Search among crystals of space group P4mm for a target mean nearest-neighbour distance

Which of 12 crystals of space group P4mm reaches a mean nearest-neighbour distance of 2.09 Å? A deviation of up to 0.02 Å is accepted. The candidates are calculated one after the other, using revTPSS in VASP 6.6.1.

The table lists the known mean atomic mass of each candidate.

| candidate | mean atomic mass (u) |
|---|---|
| Al2TlAsC | 69.1 |
| MnFeNiPt | 91.1 |
| K2TaNbO6 | 44.8 |
| PbTiO3 | 60.6 |
| Co2NiCu4Pt | 78.2 |
| PbZrO3 | 69.3 |
| ZrTiSn2O6 | 47.3 |
| ZrTiPb2O6 | 64.9 |
| Al2CoRu | 53.5 |
| Co2Cu4PdPt | 84.2 |
| AgSn | 113.3 |
| WMoO6 | 47.0 |

Earlier results for crystals of space group P4mm show a trend. Those with a higher mean atomic mass mostly have a larger mean nearest-neighbour distance. This guides the choice of candidates. AgSn is calculated first. It gives 2.93 Å. The last result is too high. A crystal with a lower mean atomic mass is next. This is PbTiO3, with a mean atomic mass of 60.6 u. It gives 2.05 Å. A straight line through the last two results puts the target at a mean atomic mass of about 63.0 u. Among those left, ZrTiPb2O6 comes nearest, at 64.9 u. It gives 2.09 Å. This is the crystal looked for. The search concludes.